Target: a degree of spin polarisation near the Fermi level of 27.2 %, within 3.0 %, among 12 crystals of space group Cmmm. Each candidate is calculated with PBE in the unnamed plane-wave code, one after the other.

Earlier calculations give the mean nearest-neighbour distance of each candidate, listed below.

| candidate | mean nearest-neighbour distance (Å) |
|---|---|
| TiTaO4 | 2.0159 |
| VBiSe2O2 | 2.2139 |
| TaVO4 | 2.0001 |
| FeCo | 2.4506 |
| NbRuO4 | 2.0144 |
| Fe4Ni3Pt | 2.5223 |
| TiVO4 | 1.9338 |
| Fe3Co | 2.4554 |
| FeNiCl4 | 2.3965 |
| VTeO | 2.2066 |
| MnRu3 | 2.5732 |
| MnCo3 | 2.4434 |

Among crystals of space group Cmmm, a larger mean nearest-neighbour distance mostly goes with a lower degree of spin polarisation near the Fermi level, according to earlier results. This guides the choice of candidates.

The first candidate is TiTaO4, with a degree of spin polarisation near the Fermi level of 59.3 %. To lower the result, the search moves to a larger mean nearest-neighbour distance, choosing VBiSe2O2 (2.2139 Å). Its result is 29.7 %. This crystal meets the target of 27.2 %, found after two runs.